The aim is a lattice parameter a of 5.398 Å for HfTaNb2N4 (P2/m), with a tolerance of 0.002 Å. The required pressure is located by a series of r2SCAN calculations in VASP 6.6.1. The settings considered here are restricted to 0, 2.5, 5, 7.5 and 10 GPa.

A first calculation at 0 GPa gives 5.423 Å.

It is known that pressure usually shortens the lattice parameters. With the current value too high, the calculation was therefore repeated at 2.5 GPa, which yielded 5.411 Å.

A straight line through the last two runs reaches the target at about 5.2 GPa. The nearest available setting, 5 GPa, gives 5.398 Å.

The target is thus reached within the tolerance, and the search was completed after three runs.